Calculations with r2SCAN, run in VASP 6.6.1, are used here to find which of 10 films with (11-20) faces has an electron affinity of 3.21 eV, within a tolerance of 0.10 eV, testing one candidate at a time. The atomic positions and cell shapes come from an earlier relaxation with PBEsol, a different method from the one used for the values themselves.

The starting point is the band gap of each candidate, which earlier calculations have already supplied:

```
candidate,crystal structure,film,band gap (eV)
CdS(11-20),wurtzite,8.2 Å,2.34
In3As2P(11-20),P3m1,8.5 Å,1.35
Ga2PN(11-20),P3m1,5.3 Å,1.35
InN(11-20),wurtzite,10.6 Å,0.57
Y6Sc3Al3Se4O14(11-20),–,"8 Å, Se at the surface",2.93
Sc2Al5Ga3N10(11-20),–,"8 Å, Sc at the surface",2.73
Pb2SeS(11-20),R-3m,8.5 Å,1.46
Al5As2P3(11-20),R3m,3.9 Å,2.44
Pb5SeS4(11-20),R-3m,8.4 Å,1.52
LaYO3(11-20),P3m1,7.6 Å,3.38
```

In earlier results for films with (11-20) faces, the band gap and the electron affinity have mostly moved in opposite directions, so that a larger band gap meant a smaller electron affinity. The search follows this trend.

First in line is LaYO3(11-20), with a result of 0.96 eV. The result is below the target. Turning to a crystal with a smaller band gap, we pick Pb5SeS4(11-20) (1.52 eV) and get 3.27 eV. That result lies within the tolerance, which makes this crystal the one being sought. The search ends after two runs.